**Search among crystals of three elements for a target maximum zone-centre phonon frequency without LO shift**

This search runs through 13 crystals of three elements one at a time, calculating the maximum zone-centre phonon frequency without LO shift with SevenNet-0 in SevenNet, until one gives 541 cm⁻¹ within 20 cm⁻¹. From earlier calculations, the mean nearest-neighbour distance is known for each candidate. The values are:

| candidate | mean nearest-neighbour distance (Å) |
|---|---|
| NiPt3S4 (Pmmm) | 2.28 |
| MgHgBi (P4/nmm) | 3.01 |
| ZrNbSi4 (Amm2) | 2.57 |
| YScO3 (R32) | 2.17 |
| MgTa2O6 (P-42_1m) | 1.94 |
| Sr2IN (R-3m) | 2.88 |
| Sc3In2N5 (I4/mmm) | 2.27 |
| GaInN2 (R-3m) | 2.23 |
| Pd4Si3Ge (P2_1/m) | 2.47 |
| Fe4Ni5Pt (P2/m) | 2.47 |
| CoHgPb4 (I422) | 3.02 |
| PtW3Si5 (Imm2) | 2.52 |
| Ge2Bi2Te5 (Cm) | 2.91 |

Earlier results for crystals of three elements show that those with a larger mean nearest-neighbour distance mostly have a lower maximum zone-centre phonon frequency without LO shift. This guides the choice of candidates.

The search starts with Fe4Ni5Pt, which gives 277 cm⁻¹. This is too low, so the next candidate has a smaller mean nearest-neighbour distance: MgTa2O6, with 1.94 Å. It gives 863 cm⁻¹. The last two results define a straight line that reaches the target at a mean nearest-neighbour distance of about 2.23 Å. The next candidate, GaInN2 (2.23 Å), gives 531 cm⁻¹. With this result inside the tolerance, the crystal is identified and the search is complete after three runs.